Biaxial strain in the (001) plane as a control on the mean nearest-neighbour distance of Ba2ZrTiO6 (P4/mmm)

The aim is to find the biaxial strain in the (001) plane at which Ba2ZrTiO6 (P4/mmm) attains a mean nearest-neighbour distance of 2.1729 Å, to within 0.0020 Å. Calculations with rigid-ion Morse in LAMMPS provide the answer. Runs are available at -4.5, -3, -1.5 and 0 % and at no other settings.

We begin at 0 % and obtain 2.1807 Å. The search now has a value that is too high. Because stretching a crystal usually moves its atoms apart, it turns to -1.5 %, and this run produces 2.1729 Å. This is within the tolerance of the target value, so the search ends.